### Screening of crystals that contain sulfur for a chosen minimum direct gap

Goal: a minimum direct gap of 0.66 eV (tolerance 0.10 eV) among 9 crystals that contain sulfur. Method: LAK in VASP, one candidate per run. I took the structures from an earlier relaxation at the r2SCAN level.

I list the candidates with their mean atomic mass, which was available before the search.

\begin{tabular}{lrr}
\hline
candidate & structure & mean atomic mass (u) \\
\hline
Na2S & antifluorite & 26 \\
MgZn3S4 & Pm & 44 \\
K2S & antifluorite & 37 \\
TiSn3S8 & R-3m & 55 \\
CuInS2 & I-42d & 61 \\
Ga4TeSeS2 & Fmm2 & 69 \\
Ga2SeS & Pmn2\_1 & 63 \\
SnPb4Se3S2 & R-3m & 125 \\
AgHgAsS3 & Cc & 80 \\
\hline
\end{tabular}

I guide the choice by a trend seen in earlier results for crystals that contain sulfur: those with a higher mean atomic mass mostly have a smaller minimum direct gap.

Starting candidate: Ga4TeSeS2, result 0.42 eV. Since the value falls short of the target, I took CuInS2, whose mean atomic mass is lower at 61 u. The result was 0.67 eV. With this result inside the tolerance, I have found the crystal, after two runs.